# Choosing the biaxial strain in the (0001) plane for a set band gap in MoTeSe (R3m)

The question is which biaxial strain in the (0001) plane brings the band gap of MoTeSe (R3m) to 0.66 eV within 0.01 eV. It is answered by runs with PBE+D3(BJ) in GPAW. The available settings are limited to -2.4, -1.2, 0, +1.2 and +2.4 %.

A first calculation at +2.4 % yields 0.48 eV. The first run used a setting at one end of the range. Its value was too low. Only settings on one side remain. The next run uses +1.2 %. It gives 0.51 eV.

That moved toward the target but stopped short. A run further on, at 0 %, gives 0.56 eV. By a straight line through the last two results, the target lies at about −2.4 %. The nearest setting available is −2.4 %. There the result is 0.66 eV. This is within the tolerance of the target. The search ends with four runs in total.